Data on Ni8SiGe3 (Pmm2): strain along [010] under uniaxial stress and the resulting density

At which strain along [010] under uniaxial stress does the density of Ni8SiGe3 (Pmm2) come to 8.737 g/cm³, within 0.008 g/cm³? Calculations with PBEsol in VASP are used to answer this. Calculations are available only at the following settings: -1.5, -0.75, 0, +0.75 and +1.5 %.

The search begins at -0.75 %, which gives 8.853 g/cm³. The next run uses +0.75 % and gives 8.777 g/cm³. This choice follows from the value so far being too high, since stretching a crystal usually lowers its density. A straight line through the last two runs reaches the target at about +1.54 %. The nearest available setting is +1.5 %, which gives 8.740 g/cm³. The result agrees with the target of 8.737 g/cm³ within the tolerance, so the search stops here.

For reference, the runs described above are tabulated here in the order in which they were performed.

| strain (%) | density (g/cm³) |
|---|---|
| -0.75 | 8.853 |
| 0.75 | 8.777 |
| 1.5 | 8.740 |